Searching crystals that contain germanium for a given minimum direct gap

The question is which of these 11 crystals that contain germanium has a minimum direct gap of 1.07 eV, within 0.10 eV. The minimum direct gap is calculated with revTPSS in VASP 6.6.1, one candidate at a time. The crystal structures were relaxed with PBE beforehand, and these calculations use those geometries. For each candidate the mean atomic mass is already available, as listed here.

```
candidate       structure  mean atomic mass (u)
Si3GeO8              Cmmm                  23.7
Ge2SiN4             I-42d                  32.8
Ge5SnN8               I-4                  42.4
Ge3N4               I-43d                  39.1
Mg2HfGeO6              R3                  39.6
HfGe5N8               I-4                  46.7
GeSnO4              I-4m2                  42.6
Li2Al2SiGe3O12         P1                  25.3
Si5Ge                P3m1                  35.5
SiGe             wurtzite                  50.4
Ge3N4               Fd-3m                  39.1
```

The choice follows a trend seen in earlier results for crystals that contain germanium: those with a higher mean atomic mass mostly have a smaller minimum direct gap. The first candidate is Mg2HfGeO6, with a minimum direct gap of 3.89 eV. To bring the value down, the next candidate has a higher mean atomic mass: SiGe (50.4 u). The result is 0.44 eV. Drawing a straight line through the last two results gives a mean atomic mass of roughly 48.4 u. The closest remaining match is HfGe5N8 at 46.7 u, with a result of 1.16 eV. HfGe5N8 meets the target of 1.07 eV with 1.16 eV, after three runs.